## Step by step: setting the lattice parameter a of LuWAs3 (R-3c) with the pressure

We look for the pressure at which LuWAs3 (R-3c) has a lattice parameter a of 7.1346 Å. A result within 0.0030 Å of this counts as a match. All runs use PBEsol in VASP 6.6.1. The settings available to us are limited to 0, 2, 4 and 8 GPa, so the search has to stay within these values.

Our first calculation is at 0 GPa, and the result is 7.1678 Å. At this point the result is too high. Here a basic fact helps us: pressure usually shortens the lattice parameters. Following it, we choose 2 GPa for the next run and obtain 7.1510 Å.

A straight line through the last two runs reaches the target at about 4.0 GPa. The nearest setting available is 4 GPa, and it gives 7.1352 Å. This is within the tolerance, so we stop. In total the search needed three runs.